### Tuning the mean nearest-neighbour distance of BaHg (CsCl type) through the pressure

The mean nearest-neighbour distance of BaHg (CsCl type) depends on the pressure. We look for the pressure that gives 3.50 Å, within 0.01 Å. For this we run PBEsol calculations in VASP 6.6.1. The calculations can be done only at 0, 0.5, 1 and 1.5 GPa.

We begin with 1.5 GPa. This gives 3.48 Å.

Our value is too low. It is known that pressure usually brings the atoms closer together. This points to 1 GPa as the next setting. With 1 GPa, the value is 3.50 Å.

The tolerance is met. The search took two runs in total.